This search looks for the biaxial strain in the (001) plane at which SiO2 (rutile) reaches a minimum direct gap of 5.2 eV, within 0.1 eV. I ran the calculations with PBE+D3(BJ) in the unnamed code. Before these calculations, I relaxed all structures with PBE. Only the settings -2, -1, 0, +1 and +2 % are open to me for calculations.

The first run, at −2 %, gave 5.4 eV. I started at the end of the available range and got a value that was too high. That leaves only the settings on one side, and I continued with −1 %, which gave 5.2 eV. The result lies within the tolerance of the target, so no further runs are needed.